To see at which pressure KF (rock salt) attains an elastic constant C11 of 147.34 GPa, within 10.00 GPa, we run a sequence of calculations with PET-OMAD-S in UPET. The calculations are limited to a fixed set of settings, namely 0, 5, 10 and 15 GPa, and no values in between are available.

The first calculation is done at 0 GPa. It gives 66.11 GPa. The first run used a setting at one end of the available range, and its value came out too low. Only settings on one side remain, so the next run uses 10 GPa. It gives 173.04 GPa.

With the target between the values at 0 GPa and 10 GPa, we choose 5 GPa, which sits between them, and get 123.57 GPa. No setting delivers a result within the tolerance. The target of 147.34 GPa is bracketed by the adjacent settings 5 GPa and 10 GPa, but neither one is close enough. We therefore report 5 GPa, with 123.57 GPa, as the nearest, and note that a linear estimate puts the target at about 7.4 GPa.